**Biaxial strain in the (001) plane required for a given density of Ge (diamond)**

Calculations with PBEsol in Quantum ESPRESSO 7.5 determine which biaxial strain in the (001) plane brings the density of Ge (diamond) to 5.239 g/cm³, within 0.010 g/cm³. The available settings are restricted to -2, -1, 0, +1 and +2 %.

A first calculation at +2 % gives 5.152 g/cm³. With the result too low, the search turns to the side indicated by physics: stretching a crystal usually lowers its density. Accordingly, 0 % is run next and returns 5.277 g/cm³. A straight line through the last two runs reaches the target at about +0.6 %. The nearest available setting is +1 %, which gives 5.213 g/cm³. Between 0 % and +1 % there is no further setting, and the target of 5.239 g/cm³ lies between their two results. Neither result is within the tolerance. The best available result is 5.213 g/cm³ for +1 %. A straight line through both results crosses 5.239 g/cm³ at about +0.6 %.